Finding the biaxial strain in the (0001) plane that gives Hf2MoN3 (P-3m1) the wanted mean nearest-neighbour distance

The aim is to find the biaxial strain in the (0001) plane at which Hf2MoN3 (P-3m1) reaches a mean nearest-neighbour distance of 2.206 Å, to within 0.001 Å. We use PET-OMAD-S calculations, run in UPET 0.3.1. We can only run the calculation at -1.2, 0, +1.2 and +2.4 %.

We start at -1.2 %, which gives 2.190 Å. With the value too low at this point, the physics helps: stretching a crystal usually moves its atoms apart. Following that, the next setting is +1.2 %, which gave 2.206 Å. This meets the target of 2.206 Å within the tolerance, so no further runs are needed.